In this part we want to find which of 12 crystals of three elements has a density of 9.241 g/cm³, within 0.400 g/cm³. The density is calculated for one candidate at a time with MACE-MPA-0 in MACE. To guide the search, the table shows the known mean atomic mass of each candidate.

```
candidate         mean atomic mass (u)
MgZn2O3 (P31m)                   33.84
Fe2NiPt (R3m)                    91.37
Pd3PtSi4 (Amm2)                  78.34
SiCO4 (Cc)                       17.35
Hf3TaN4 (P4/mmm)                 96.56
TiGeO4 (Pmmm)                    30.75
Y2Ti2O7 (Fd-3m)                  35.05
Ta12Ga3Ge (Fm-3)                153.32
Zr2HfN3 (P2_1/m)                 67.16
ScAl2N3 (Cc)                     23.49
Na2ZnSe2 (Ibam)                  53.86
FeCoB (Pbcm)                     41.86
```

Among crystals of three elements, earlier results show that a higher density is mostly found where the mean atomic mass is higher. This guided our choice. We started with TiGeO4, which gives 4.991 g/cm³. This is lower than we want, so we went to Zr2HfN3, whose mean atomic mass of 67.16 u is higher. We get 9.256 g/cm³. This crystal fits the target of 9.241 g/cm³, and the search ends after two runs.